We want the volume per atom of Si3SnO8 (C2/m) to come to 9.277 Å³, within 0.008 Å³, by changing the biaxial strain in the (100) plane. Calculations with rigid-ion Morse in LAMMPS 22 Jul 2025 show when it does. Keep in mind that runs can be done at -0.5, 0, +0.5 and +1 % and nowhere in between.

A first run at 0 % gives 9.170 Å³.

So far the result is too low. We know that stretching a crystal usually gives it more volume, so we move to +1 % and get 9.274 Å³.

That is close enough to the target of 9.277 Å³, and we are done after two runs.